**Band gap of Si2GeO6 (C2) as a function of biaxial strain in the (010) plane**

Calculations with PBE in the unnamed code locate the biaxial strain in the (010) plane that brings the band gap of Si2GeO6 (C2) to 4.55 eV, within 0.01 eV. Results are available solely for -1.6, -0.8, 0, +0.8 and +1.6 %.

At -0.8 % the result is 4.59 eV. The value is too high, and one run does not show which way to go, so +0.8 % is tried next: 4.52 eV. A straight line through the last two runs reaches the target at about +0.11 %, and the nearest available setting, 0 %, gives 4.56 eV. The target of 4.55 eV is thus met within the tolerance.